The goal is a crystal with a Young's modulus of 278 GPa. A deviation of up to 6 GPa is accepted. There are 11 crystals that contain tin to choose from. We calculate them one by one with HSE06 in the unnamed plane-wave code. The following table lists the formation energy of the candidates. All values come from earlier calculations.

| candidate | structure | formation energy (eV/atom) |
|---|---|---|
| AuSn | NiAs type | -0.135 |
| SiGe4SnN8 | Pm | -0.131 |
| ZnCdSn2O6 | R3 | -1.496 |
| HfVSn2O8 | Immm | -2.348 |
| NiPd2Sn | P4/mmm | -0.474 |
| FeSn | CsCl type | 0.934 |
| InNiSn | I4/mmm | -0.179 |
| RuSn2 | I4/mcm | -0.199 |
| Si3Ge2SnN8 | Pm | -0.478 |
| CoSn | P6/mmm | 0.165 |
| InCuSn | half-Heusler | -0.023 |

Earlier results for crystals that contain tin show that those with a higher formation energy mostly have a lower Young's modulus. This guides the choice of candidate.

We start with Si3Ge2SnN8. The calculated Young's modulus is 224 GPa. Too low. The next candidate should have a lower formation energy. ZnCdSn2O6, at -1.496 eV/atom, gives 217 GPa. The calculation for ZnCdSn2O6 moved away from the target. So the rule based on the formation energy does not always hold. The search proceeds. Since the result is too low, HfVSn2O8 comes next. Its formation energy of -2.348 eV/atom is lower. The calculation gives 277 GPa. This meets the target of 278 GPa, so the search ends here.